### Searching crystals that contain titanium for a chosen formation energy

Goal: among 12 crystals that contain titanium, find one whose formation energy is −1.02 eV/atom within 0.06 eV/atom. Method: PET-MAD-S 1.6 calculations in UPET, one candidate after another. The table below lists the volume per atom for each candidate. These values come from earlier calculations.

\begin{tabular}{lrr}
\hline
candidate & structure & volume per atom (Å³) \\
\hline
Ti2TaNbN4 & P2/m & 10.1 \\
Ti3MoSi2C6 & C2 & 12.1 \\
Ti2SnC & P6\_3/mmc & 15.0 \\
TiGa6W & C2/m & 14.9 \\
TiNbC2 & R-3m & 10.7 \\
HfTi3N4 & P4/mmm & 10.2 \\
HfTi7Si8 & Pm & 15.1 \\
TiSiN2 & P4/nmm & 8.8 \\
Ti3CN2 & P-3m1 & 9.8 \\
TiTa2C3 & Immm & 10.8 \\
Ti6WMoC2N2 & C2 & 12.6 \\
TiIrSi2 & Pmn2\_1 & 14.1 \\
\hline
\end{tabular}

Among crystals that contain titanium, a larger volume per atom mostly goes with a higher formation energy, as earlier results show. We use this to choose among the candidates.

Starting with HfTi7Si8, we obtain −0.80 eV/atom.

Too high. Following the rule of thumb, we pick TiIrSi2, with a smaller volume per atom of 14.1 Å³. The result is −0.62 eV/atom.

The result for TiIrSi2 moved away from the target, against the rule of thumb. So the volume per atom does not decide everything. The search continues. To lower the result, we choose a smaller volume per atom. The candidate Ti6WMoC2N2 (12.6 Å³) gives −0.97 eV/atom.

This matches the target of −1.02 eV/atom within the tolerance, so this crystal is the one we are looking for.